We want the lattice parameter a of ThCr2Ge2 (I4/mmm) at 4.0407 Å, within 0.0040 Å, and need the pressure that gets us there. Method: PBEsol, program: the unnamed code. The available settings are limited to 0, 2.5, 5 and 7.5 GPa, and the answer must be sought among these.

At 0 GPa the first run comes out at 4.0939 Å. 2.5 GPa is the next setting to try, since the current value is too high and pressure usually shortens the lattice parameters. It comes out at 4.0652 Å. A straight line through the last two runs hits the target at about 4.6 GPa. The nearest available setting is 5 GPa, which gives 4.0380 Å. That matches 4.0407 Å within the tolerance. Search finished.